### Which of the crystals of space group C222 has the wanted maximum zone-centre phonon frequency without LO shift

The target is a maximum zone-centre phonon frequency without LO shift of 113.91 cm⁻¹, with a tolerance of 20.00 cm⁻¹, among 13 crystals of space group C222. Each candidate is calculated separately with SevenNet-l3i5 in SevenNet.

The table lists the mean nearest-neighbour distance for each candidate, as obtained in earlier calculations.

| candidate | mean nearest-neighbour distance (Å) |
|---|---|
| ZrTi3S8 | 2.42 |
| Ti3NbO8 | 1.97 |
| In8CdNi | 2.73 |
| Ta2NbSi6 | 2.58 |
| Sn5Pb3 | 3.11 |
| Zr2GeO6 | 1.85 |
| GaInSb2 | 2.91 |
| AlPd2Ge | 2.56 |
| NbSi4Ge6Sn | 2.45 |
| ZrMo3Si8 | 2.55 |
| CoNiSn8 | 2.70 |
| Ge5Pb3 | 2.80 |
| TiCr2Ge6 | 2.58 |

For crystals of space group C222, earlier results link a larger mean nearest-neighbour distance to a lower maximum zone-centre phonon frequency without LO shift in most cases. This is used to pick the next candidate. I started with ZrTi3S8 and got a maximum zone-centre phonon frequency without LO shift of 419.37 cm⁻¹. The last result lies above the target. Going to a larger mean nearest-neighbour distance, the choice is Ge5Pb3 with 2.80 Å, giving 160.24 cm⁻¹. A linear estimate from the last two points places the target near a mean nearest-neighbour distance of 2.87 Å. The nearest candidate left is GaInSb2 (2.91 Å), which gives 125.68 cm⁻¹. With this result inside the tolerance, the search is complete after three runs.